The task is to find, among 10 crystals of space group C2/c, a crystal whose density is 5.1 g/cm³ within 0.2 g/cm³. Each candidate is calculated in turn with PBEsol, using VASP.

For every candidate the mean atomic mass is known beforehand, as listed here.

| candidate | mean atomic mass (u) |
|---|---|
| BaSe2 | 98.4 |
| K3Bi2 | 107.1 |
| Cs3Bi2 | 163.3 |
| Rb3Bi2 | 134.9 |
| VPO5 | 23.1 |
| Cu2PbO2 | 73.3 |
| GaCuSi2O6 | 28.5 |
| NaLiV2O6 | 22.8 |
| LuNbO4 | 55.3 |
| Na2Fe3P2Cl2 | 38.5 |

Among crystals of space group C2/c, a higher mean atomic mass has mostly gone with a higher density in earlier results, and this guides which candidate to try. Take Cs3Bi2 first. Its calculated density is 5.5 g/cm³. Too high, so a lower mean atomic mass is wanted. We take Rb3Bi2 (134.9 u), which yields 5.0 g/cm³. So this is the crystal we were seeking, and no further candidates need be examined.